Screening crystals of space group F-43m for a given minimum direct gap

Question: which of 9 crystals of space group F-43m reaches a minimum direct gap of 0.749 eV, within 0.100 eV? Candidates are taken one by one and calculated with PBE+rVV10L in VASP 6.6.1. The mean nearest-neighbour distance of each candidate is known from earlier calculations:

```
candidate,mean nearest-neighbour distance (Å)
SiCO4,1.4104
HfSiO4,1.6822
Si5GeN8,1.8434
Si5PbN8,1.8741
SnSiO4,1.6692
LiLu4InS8,2.5305
LiLu4AlS8,2.4401
SiGeO4,1.6372
TiSiO4,1.6607
```

For crystals of space group F-43m, earlier results suggest that mean nearest-neighbour distance and minimum direct gap move in opposite directions: a larger mean nearest-neighbour distance usually means a smaller minimum direct gap. This is how the candidates are chosen. The first candidate is LiLu4AlS8, with a minimum direct gap of 1.256 eV. The result is too high. We move to a crystal with a larger mean nearest-neighbour distance, LiLu4InS8 (2.5305 Å), which gives 0.817 eV. This crystal is the one that was looked for, so the search stops here.